Calculations with PBEsol, performed with GPAW 26.7.0, are used to establish at which pressure the mean nearest-neighbour distance of PbBi2Te4 (I-4m2) comes to 3.01 Å within 0.01 Å. The settings open to calculation are restricted to 0, 1.5, 3 and 6 GPa.

At 0 GPa, the first run yields 3.10 Å. The value obtained so far is too high. Since pressure usually brings the atoms closer together, the next run is made at 3 GPa, which gives 3.05 Å. A straight line drawn through the last two points meets the target at about 5.4 GPa. The next run is carried out at the nearest available setting, 6 GPa, with the result 2.99 Å. The target of 3.01 Å lies between the results for the neighbouring settings 3 GPa and 6 GPa, but neither result falls within the tolerance. The closest is obtained at 6 GPa, with 2.99 Å. A linear interpolation between the two results reaches the target at about 5.0 GPa.